It was to be determined at which biaxial strain in the (010) plane the density of PdSe2 (P2_1/c) comes to 6.681 g/cm³ within 0.020 g/cm³. Calculations were performed with CP2K at the optB88-vdW level. For this search, computations are limited to the settings -3, -2, -1 and 0 %.

The search was started at -3 %. The result was 6.775 g/cm³. So far the result is too high. It is known that stretching a crystal usually lowers its density. Accordingly, -1 % is chosen as the next setting, and 6.571 g/cm³ is obtained.

The last two results, joined by a straight line, place the target at about -2.1 %. At -2 %, the nearest setting available, 6.672 g/cm³ was obtained. The search was concluded at -2 %, where 6.672 g/cm³ meets the target of 6.681 g/cm³. Altogether, three runs were needed.

All runs described above are listed in the table below in the order in which they were performed.

```json
[
  {"strain (%)": -3, "density (g/cm³)": 6.775},
  {"strain (%)": -1, "density (g/cm³)": 6.571},
  {"strain (%)": -2, "density (g/cm³)": 6.672}
]
```